Among 10 crystals of space group R-3m that contain selenium, we want the one that reaches a basal-plane thermal expansion coefficient at 300 K of 18.9 ×10⁻⁶/K, within 0.2 ×10⁻⁶/K. We compute the basal-plane thermal expansion coefficient at 300 K with PBEsol in VASP, one crystal after another.

We know the formation energy of every candidate from earlier calculations. The table shows them.

| candidate | formation energy (eV/atom) |
|---|---|
| RbScSe2 | −1.60 |
| RbLuSe2 | −1.68 |
| LuTlSe2 | −1.30 |
| NaGaSe2 | −0.73 |
| YTlSe2 | −1.37 |
| MgPbSe2 | −0.87 |
| MgCdSe2 | −0.85 |
| NaInSe2 | −0.80 |
| LiInSe2 | −0.81 |
| LiYSe2 | −1.72 |

We lean on a trend from earlier results. In crystals of space group R-3m that contain selenium, the ones with a higher formation energy mostly show a larger basal-plane thermal expansion coefficient at 300 K, and that tells us where to look.

We begin with NaInSe2 and get 16.4 ×10⁻⁶/K. That is too low, so we pick a crystal with a higher formation energy: NaGaSe2, at −0.73 eV/atom, which gives 18.9 ×10⁻⁶/K. This crystal fits 18.9 ×10⁻⁶/K, and the search ends here after two runs.